For Cu3Te2 (P4mm), the goal is a density of states near the Fermi level of 0.433 states/eV per atom within 0.004 states/eV per atom, and PBEsol calculations in VASP are used to find the biaxial strain in the (001) plane that achieves it. Only the settings 0, +1.5, +3 and +4.5 % were available for the calculations, and any answer must be drawn from them.

At +1.5 %, the initial run gives 0.407 states/eV per atom. Since the value is too low and one point gives no direction, we try +3 % next, which yields 0.435 states/eV per atom. That is close enough to the target of 0.433 states/eV per atom, and the search is complete after two runs.